### Setting the biaxial strain in the (0001) plane to reach a target mean nearest-neighbour distance in MgZnO2 (R-3m)

At which biaxial strain in the (0001) plane does the mean nearest-neighbour distance of MgZnO2 (R-3m) come to 2.1206 Å, within 0.0020 Å? We answered this with MACE-MPA-0 calculations in MACE. Only -4.5, -3, -1.5 and 0 % are available as settings for the runs.

The first run, at -3 %, gives 2.1036 Å. The current result is too low. Because stretching a crystal usually moves its atoms apart, the search moved to 0 %, which gave 2.1357 Å. From a straight line through the last two results, the target lies at about -1.4 %. At -1.5 %, the closest setting, the value is 2.1195 Å. The target was 2.1206 Å, and this result is within the tolerance. The search ended after three runs.